Matching a required minimum direct gap within crystals that contain gallium

There are 8 crystals that contain gallium to choose from, and the goal is a minimum direct gap of 1.5 eV within 0.1 eV. Candidates are calculated in turn with PBE in GPAW. The crystal structures were relaxed with PBEsol beforehand, and these calculations use those geometries. The mean atomic mass is already known for every candidate and is listed below.

```
candidate  structure  mean atomic mass (u)
Ga2O3           Ia-3                    37
GaAlN2         P-6m2                    31
AlGa7N8         P3m1                    39
LuAl2GaO6         Cm                    39
GaHO2           Pnma                    26
CsGaSO          Pmm2                    63
GaN        NiAs type                    42
GaAlN2          R-3m                    31
```

For crystals that contain gallium, earlier results link a higher mean atomic mass to a smaller minimum direct gap in most cases. This is used to pick the next candidate.

The first candidate is Ga2O3, with a minimum direct gap of 2.7 eV. Too high. The next candidate is GaN, whose mean atomic mass is higher at 42 u, and it gives 1.7 eV. That is too high, so the next pick has a higher mean atomic mass: CsGaSO, with 63 u. It gives 0.5 eV. No hit this time. The computed values point to a mean atomic mass between 42 u and 63 u for the crystal we are after, and no remaining candidate sits in that range. GaN came closest with 1.7 eV.